The task is to find the pressure at which Al2Ga2GeO8 (C2/m) has a volume per atom of 10.230 Å³, to within 0.020 Å³. The calculations use PBEsol in VASP 6.6.1. Only the settings 0, 1.5, 3 and 6 GPa are available for runs.

The search begins at 0 GPa, with a result of 10.329 Å³. It is known that pressure lowers the volume per atom. The value so far is too high, so the next run uses 3 GPa, with a result of 10.139 Å³. A straight line through the last two runs reaches the target at about 1.6 GPa. The nearest available setting is 1.5 GPa, which gives 10.234 Å³. This meets the target of 10.230 Å³ within the tolerance, and the search stops.

The table gives each of these runs in the order in which they were carried out.

```
pressure (GPa)  volume per atom (Å³)
0                             10.329
3                             10.139
1.5                           10.234
```